This memo tracks a search on PtSi (Pnma). The share of Si replaced by Ga is varied until the lattice parameter c is 6.023 Å within 0.005 Å. All runs use PBEsol in VASP 6.6.1. Runs are possible at 0, 6.25, 12.5 and 25 % only.

First run, at 0 %: 5.913 Å. Too low on the first run, which used an end setting. The remaining settings all lie on one side. Next: 6.25 %. Result: 5.938 Å. By a straight line through the last two results, the target lies at about 27.5 %. Closest setting: 25 %. It gives 6.020 Å. The target was 6.023 Å. This result is within the tolerance, so the search stops.

Run log, in chronological order:

| share replaced (%) | c (Å) |
|---|---|
| 0 | 5.913 |
| 6.25 | 5.938 |
| 25 | 6.020 |